**The strain along [001] under uniaxial stress that gives AlInSbP (Pmm2) a chosen volume per atom**

At which strain along [001] under uniaxial stress does the volume per atom of AlInSbP (Pmm2) reach 26.06 Å³? A deviation of 0.01 Å³ is allowed. The runs use LDA in CP2K. The settings at which a calculation may be performed are restricted to -3, -2, -1 and 0 %.

Start at 0 %. The result is 26.31 Å³. So far the result was too high. It is known that stretching a crystal usually gives it more volume. That pointed to −2 % as the next setting. The run gave 26.14 Å³. A linear estimate from the last two runs points to about −2.9 %. The run at −3 % is the nearest possible. Its value is 26.06 Å³. The target is met within the tolerance. That ends the search after three runs.